### Target maximum gap near the Fermi level for ScInSi2O7 (C2): search over share of O replaced by N

The aim is to find the share of O replaced by N at which the maximum gap near the Fermi level of ScInSi2O7 (C2) reaches 3.810 eV, within 0.090 eV. This is determined by calculations with vdW-DF in SIESTA 5.4.2. The crystal structures had been relaxed beforehand with PBEsol. Calculations are available only at the following settings: 0, 4.76, 7.14 and 14.29 %.

The search starts at 4.76 %, with a result of 2.006 eV.
Being too low, and with the direction not yet known from one run, the result calls for a second run at 0 %. This gives 3.749 eV.
The deviation from the target is within the tolerance. The search therefore ends.